Screening crystals that contain silicon for a desired minimum direct gap

Calculations with r2SCAN in VASP are made for one candidate after another, to find which of 13 crystals that contain silicon has a minimum direct gap of 0.860 eV within 0.200 eV. The structures used were those relaxed previously with LDA, a separate method.

The following table lists the mean atomic mass of each candidate, which is already known.

| candidate | structure | mean atomic mass (u) |
|---|---|---|
| SiGeO4 | P-42_1m | 27 |
| SiO2 | P4_32_12 | 20 |
| SiGe | R-3m | 50 |
| YNbSiGeS8 | I-4m2 | 45 |
| ZrSiO4 | Amm2 | 31 |
| TiSi4C5 | R3m | 22 |
| ZrSiO4 | Cmmm | 31 |
| Y2HfSiO7 | Cm | 45 |
| ZrSi5N8 | I-4 | 25 |
| Y2Ni2SiTe | R3m | 75 |
| SiGe4 | C2/m | 64 |
| HfSi4GeN8 | R3m | 34 |
| SiO2 | C222_1 | 20 |

Among crystals that contain silicon, a higher mean atomic mass has in earlier results mostly gone with a smaller minimum direct gap. The search makes use of this.

The first candidate is SiGe, whose minimum direct gap comes out as 1.306 eV.

The value lies above the target. The next candidate has a higher mean atomic mass: SiGe4, at 64 u, which gives 1.094 eV.

The result exceeds the target, so the search turns to a higher mean atomic mass. With Y2Ni2SiTe, whose mean atomic mass is 75 u, the value is 0.916 eV.

This matches the target of 0.860 eV within the tolerance, so the search is complete.